### Dependence of the band gap of LaYAl2O6 (R32) on the shear strain between [1-100] and [0001]

The question here is which shear strain between [1-100] and [0001] gives LaYAl2O6 (R32) a band gap of 3.91 eV, within 0.03 eV. It is answered by a series of PBE calculations in CP2K. Calculations are available only at the settings 0, +1.8, +3.6 and +5.4 %.

The initial run is made at 0 % and gives 4.69 eV. First run: extreme setting, value too high. Only the settings on one side remain, so +1.8 % comes next. Result: 4.14 eV. Since the previous step was in the right direction but too short, the search goes further, to +5.4 %, where the result is 3.86 eV. Since the results at +1.8 % and +5.4 % fall on opposite sides of the target, a run at +3.6 %, which lies between them, comes next. It yields 3.99 eV. No setting satisfies the tolerance in this case. The results for +3.6 % and +5.4 %, which are neighbours among the available settings, bracket the target of 3.91 eV without either coming close enough. The best of them is +5.4 %, with 3.86 eV. On a straight line between the two results, the target corresponds to about +4.7 %.